This search goes through 15 crystals of two elements to find one whose density is 2.37 g/cm³, within 0.40 g/cm³. Candidates are run one at a time with PBEsol in the unnamed code. We already have the mean atomic mass for all candidates, as listed here.

| candidate | structure | mean atomic mass (u) |
|---|---|---|
| WGe | rock salt | 128.2 |
| MgH2 | fluorite | 8.8 |
| Zr6O11 | Pmm2 | 42.5 |
| GeSe2 | I-42d | 76.9 |
| CaIn | CsCl type | 77.4 |
| GaP | wurtzite | 50.3 |
| WGe2 | I4/mmm | 109.7 |
| Mo3Os | Pm-3n | 119.5 |
| Gd2O3 | P-3m1 | 72.5 |
| BeS | zinc blende | 20.5 |
| RuS2 | CdI2 type | 55.1 |
| ZnS | P6_3mc | 48.7 |
| Be5Pt | F-43m | 40.0 |
| CuO | NiAs type | 39.8 |
| PtTe2 | P-3m1 | 150.1 |

The search is guided by a trend seen in earlier results for crystals of two elements. Those with a higher mean atomic mass mostly also have a higher density.

We start with PtTe2, which gives 10.83 g/cm³. The result is above the target. We move to a crystal with a lower mean atomic mass, RuS2 at 55.1 u, and obtain 5.70 g/cm³. Too high, so we choose a lower mean atomic mass. The next candidate is MgH2 (8.8 u), which gives 1.65 g/cm³. A straight line through the last two results puts the target at a mean atomic mass of about 17.0 u. Of the candidates left, BeS comes nearest (20.5 u), and it gives 2.41 g/cm³. This crystal therefore meets the target of 2.37 g/cm³, and the search is complete after four runs.